# Searching crystals of three elements for a chosen band gap

Here the goal is a band gap of 2.875 eV, to within 0.100 eV, and the candidates are 15 crystals of three elements. Using PBE+U in the unnamed code, we calculate them one at a time. Before these calculations, the structures had been relaxed with PBEsol. What we already know is the mean atomic mass of each crystal:

```
candidate	mean atomic mass (u)
SrTiO3 (P4mm)	37
Sr2MoO4 (I4/mmm)	48
ErNbC2 (R-3m)	71
HfTi3O8 (Amm2)	38
BaTiO3 (P4mm)	47
TmInCu2 (Heusler)	103
TmInAg2 (Heusler)	125
ErTaC2 (R-3m)	93
TmInAu2 (Heusler)	169
Sr2SnO4 (I4/mmm)	51
CaTiO3 (P4mm)	27
TiGeO3 (P4mm)	34
Zr3HfO8 (Amm2)	48
Sr2MnO4 (I4/mmm)	42
ErVC2 (R-3m)	61
```

Previous results give us a rule of thumb for crystals of three elements. When their mean atomic mass is higher, their band gap is mostly smaller, and this guides the choice.

First up is Sr2MnO4, and its band gap is 1.008 eV. That falls short of the target, which points to a lower mean atomic mass. The choice is TiGeO3, with a mean atomic mass of 34 u, and it comes out at 1.763 eV. The value lies below the target. A crystal with a lower mean atomic mass should help, so CaTiO3 (27 u) is next, giving 2.786 eV. So this is the crystal we set out to find, and it took three runs to get there.